Calculations with PET-OMAD-S in UPET serve to determine the strain along [0001] under uniaxial stress at which Lu (hcp) reaches a maximum zone-centre phonon frequency without LO shift of 116 cm⁻¹, within 1 cm⁻¹. The accessible settings are limited to -2, -1, 0, +1 and +2 %, and no intermediate values can be run.

The search starts at 0 %, which gives 112 cm⁻¹. Since the value is too low and a single run gives no direction, a second run follows at +1 %, giving 108 cm⁻¹. Using a straight line through the last two runs, the estimate is about −1.0 %. The nearest setting, −1 %, yields 116 cm⁻¹. That result lies within the tolerance, so the search stops here after three runs.

Listed in the following table are all runs, in the order they were made.

\begin{tabular}{lr}
\hline
strain (\%) & max. phonon at Γ, no LO shift (cm⁻¹) \\
\hline
0 & 112 \\
1 & 108 \\
-1 & 116 \\
\hline
\end{tabular}